**A wanted strain normal to the plane for ZnCdSeS (P3m1): finding the right biaxial strain in the (0001) plane**

In this example, the biaxial strain in the (0001) plane is sought at which the strain normal to the plane of ZnCdSeS (P3m1) reaches -0.27 %, within 0.06 %. The question is answered by calculations with Stillinger-Weber in LAMMPS. Calculations can be run only at the following settings: -1, -0.5, +0.5 and +1 %.

A value of 0.31 % is found in the first run, which is made at -0.5 %.

So far the result is too high. It is known that a crystal that is stretched in a plane usually gets thinner across it. Accordingly, +1 % is tried next, and -0.61 % is obtained.

A linear estimate from the last two runs puts the target at about +0.45 %. Since the nearest setting that can be used is +0.5 %, the next run is made there. It gives -0.30 %.

The target is therefore met within the tolerance, and the search ends here after three runs.